## Search over biaxial strain in the (110) plane for a prescribed volume per atom of Al2Ni3Cu3 (P-4m2)

We sought the biaxial strain in the (110) plane at which the volume per atom of Al2Ni3Cu3 (P-4m2) reaches 11.56 Å³, within 0.01 Å³, using PET-OMat-S calculations in UPET. Runs are available at -1.5, -1, -0.5 and 0 % and at no other settings.

We began at 0 %, which yields 11.74 Å³. Given that stretching a crystal usually gives it more volume, and that the value found so far is too high, the search continues at −1 %. The result there is 11.62 Å³.

The last two values, joined by a straight line, point to about −1.50 %. Since −1.5 % is the closest available setting, it was used next and gives 11.56 Å³. As this falls within the tolerance, the search stops, having taken three runs in total.